# A screen of crystals of space group R3m that contain oxygen for a chosen band gap

Which of 12 crystals of space group R3m that contain oxygen has a band gap of 3.2 eV, within 0.2 eV? We calculate the band gap one candidate at a time with PBE in CP2K. We took structures that had already been relaxed with PBEsol. For every candidate, the mean atomic mass is already known and listed here.

```
candidate    mean atomic mass (u)
SrHfO2                         75
LaFeAs2O6                      44
GaInCdO4                       52
BaSrZr2O6                      50
YAgTeO                         85
Sc4ZnCdO8                      35
CaHfO2                         63
BaHfO2                         87
MgSc3ZnAlO8                    27
BaSr2TiCrO8                    42
CaAlInO4                       35
ScAlMgO4                       23
```

In earlier results for crystals of space group R3m that contain oxygen, mean atomic mass and band gap mostly move in opposite directions: a higher mean atomic mass tends to mean a smaller band gap.

The search begins with MgSc3ZnAlO8, which gives 3.9 eV. That is too high, so the next candidate should have a higher mean atomic mass: Sc4ZnCdO8, with 35 u. It gives 3.3 eV. This is close enough, so the search ends with this crystal after two runs.